**Tuning the density of states near the Fermi level of HfTi3Si3Ge (Pm) by share of Ti replaced by Zr**

The question addressed here is what share of Ti replaced by Zr gives HfTi3Si3Ge (Pm) a density of states near the Fermi level of 0.353 states/eV per atom, allowing a deviation of 0.005 states/eV per atom. It is answered by calculations with PBE in the unnamed plane-wave code. Results can be obtained at 0, 33.3, 66.7 and 100 %, but not at intermediate or further settings.

At 33.3 %, the initial calculation yields 0.385 states/eV per atom. A second run at 100 % is needed to find the direction, since the value so far is too high. It returns 0.315 states/eV per atom. The last two runs, joined by a straight line, point to approximately 64 %. At 66.7 %, the closest available setting, the value is 0.353 states/eV per atom. As this lies within the tolerance around the target value, 0.353 states/eV per atom, the search stops here after three runs.